## SnNCl (P3m1): mean nearest-neighbour distance against strain along [1-100] under uniaxial stress

The goal is a mean nearest-neighbour distance of 2.30 Å for SnNCl (P3m1), within 0.01 Å. The setting varied is the strain along [1-100] under uniaxial stress. Calculations use PBE+D3 in SIESTA. The available settings are limited to -3, -2, -1 and 0 %.

The first run is at -3 %. It gives 2.28 Å. The current value is too low. It is known that stretching a crystal usually moves its atoms apart. The search therefore moves to -1 %, which gives 2.32 Å. A linear estimate from the last two runs puts the target near -2.0 %. The closest setting that can be used is -2 %. It gives 2.30 Å. This value lies within the tolerance. The search is complete after three runs.

Each run of the workflow has one row in the table below. The rows keep the order of the runs.

```
strain (%)	mean nearest-neighbour distance (Å)
-3	2.28
-1	2.32
-2	2.30
```